The task here is to pick out, from 12 crystals that contain antimony, one with a minimum direct gap of 4.826 eV to within 0.200 eV. The minimum direct gap is calculated one crystal after another, using mBJ in VASP. Before these calculations, the structures had been relaxed with PBEsol. Known mean atomic mass for all candidates:

<table>
<tr><th>candidate</th><th>mean atomic mass (u)</th></tr>
<tr><td>AlGaSbP (Pmm2)</td><td>62.4</td></tr>
<tr><td>PbSb2O6 (P-31m)</td><td>60.7</td></tr>
<tr><td>Al2GaIn2Sb5 (Imm2)</td><td>96.2</td></tr>
<tr><td>Ga2InSb3 (R3)</td><td>103.3</td></tr>
<tr><td>Hf2TlSbO6 (Amm2)</td><td>77.9</td></tr>
<tr><td>AlFe2SbO6 (R3)</td><td>35.6</td></tr>
<tr><td>Al2GaSb2As (P3m1)</td><td>73.7</td></tr>
<tr><td>Al2SbAs (Cm)</td><td>62.7</td></tr>
<tr><td>AlSbO4 (P3_221)</td><td>35.5</td></tr>
<tr><td>GaIn3Sb2As2 (Fmm2)</td><td>100.9</td></tr>
<tr><td>InB2SbN2 (Cm)</td><td>47.7</td></tr>
<tr><td>KSbO3 (R-3)</td><td>41.8</td></tr>
</table>

Among crystals that contain antimony, a higher mean atomic mass has mostly gone with a smaller minimum direct gap in earlier results, so the search uses that as a guide. The first run is for InB2SbN2: 0.450 eV. That's too low, so next is a crystal with a lower mean atomic mass: AlSbO4, at 35.5 u. It gives 4.901 eV. That matches the target of 4.826 eV, and the search is done after two runs.